The target is a distance to the site's neighbours of 2.069 Å for MoSiC2 (P-4m2), within 0.006 Å, and the variable to adjust is the share of C replaced by B. Each run was a calculation with r2SCAN in VASP. It should be said that runs could only be carried out at 0, 6.25, 12.5 and 25 %, and no intermediate settings were considered.

At 12.5 %, the first calculation gives 2.088 Å. The result is too high, and a second point is needed to know which way to go. At 6.25 % the value is 2.070 Å. Since this is within the tolerance, the search stopped at this point, having taken two runs.